Using HSE06 in the unnamed plane-wave code, we calculated the transverse speed of sound for one candidate at a time in order to find which of 12 crystals that contain titanium reaches 4.237 km/s within 0.070 km/s.

The table below gives the mean nearest-neighbour distance of every candidate as known from previous calculations.

| candidate | mean nearest-neighbour distance (Å) |
|---|---|
| HfTi2C3 (Immm) | 2.180 |
| SrTiNiAs2 (I-4m2) | 2.627 |
| TiNiGe (half-Heusler) | 2.427 |
| TiRh7 (Fm-3m) | 2.679 |
| Ti2TaSi2 (P4/mbm) | 2.497 |
| TiAlWC (P-3m1) | 2.264 |
| Ti3N (P6_322) | 2.056 |
| TiNi3 (Cu3Au type) | 2.521 |
| Zr3TiNi4Ge4 (P-43m) | 2.485 |
| TiCo2Si2 (I4/mmm) | 2.305 |
| Ti2NiPtGe2 (P-4m2) | 2.469 |
| Zr2Ti2CuAg (P4mm) | 2.804 |

The selection relied on a trend seen in earlier results for crystals that contain titanium, in which a larger mean nearest-neighbour distance usually accompanies a lower transverse speed of sound. For the first candidate, TiNiGe, the calculation gave 3.747 km/s. To raise the value, a candidate with a smaller mean nearest-neighbour distance was selected. TiCo2Si2, with 2.305 Å, gave 4.283 km/s. As the value lies within the tolerance, this is the crystal sought, found after two runs.